At which strain along [1-100] under uniaxial stress does the transverse strain of Zr2TeSe2S (P3m1) come to −0.3 %, within 0.1 %? I settle this with PBE+D3(BJ) calculations in the unnamed code. The protocol allows runs at -2, -1, +1 and +2 % and at no other settings.

The first run, at +2 %, gives −0.6 %.

So far the value is too low. It is known that a crystal that is stretched in one direction usually shrinks across it. I therefore choose +1 % as the next setting and obtain −0.3 %.

With this the target is met, and I close the search after two runs.